Which of 13 crystals that contain magnesium has a minimum direct gap of 3.354 eV, within 0.100 eV? To find out, I calculated the minimum direct gap for one candidate at a time. I used PBEsol in the unnamed code.

For all candidates, the mean atomic mass is already available. The following table lists it.

| candidate | structure | mean atomic mass (u) |
|---|---|---|
| Mg3Cd3SeS5 | Pmm2 | 54 |
| Mg3ZnO4 | Pm-3m | 25 |
| KMg2InS4 | I-42m | 41 |
| MgZn2O3 | Imm2 | 34 |
| Ca3MgC4N8 | R-3m | 19 |
| MgSn2TeO6 | Fm-3m | 49 |
| MgSnP2 | I-42d | 51 |
| MgZrN2 | P3m1 | 36 |
| Mg7PbTe2Se6 | Amm2 | 69 |
| MgZnTe2 | I-42d | 86 |
| Mg2Cd2Te3Se | C2 | 92 |
| MgSiO3 | R-3 | 20 |
| MgTe | zinc blende | 76 |

Among crystals that contain magnesium, a higher mean atomic mass mostly goes with a smaller minimum direct gap. This is known from earlier results. It helps us choose the next candidate. The first crystal to be calculated is Mg3Cd3SeS5. It gives 0.958 eV. The value lies below the target. A crystal with a lower mean atomic mass is therefore next. This is MgSiO3, at 20 u. The result is 6.140 eV. The last two results define a straight line. On this line, the target lies at a mean atomic mass of about 38 u. The next candidate is MgZrN2, with 36 u. It gives 2.928 eV. I drew a straight line through the last two results. It meets the target at a mean atomic mass of roughly 34 u. MgZn2O3 is nearest to this, with 34 u, and gives 1.406 eV. The result for MgZn2O3 moved away from the target, against the rule of thumb. So the mean atomic mass is not all that counts. The search continues. Since the value is too low, the search moves to a lower mean atomic mass. The next candidate is Mg3ZnO4, with 25 u. It gives 3.371 eV. This crystal meets the target. No further candidates need to be checked.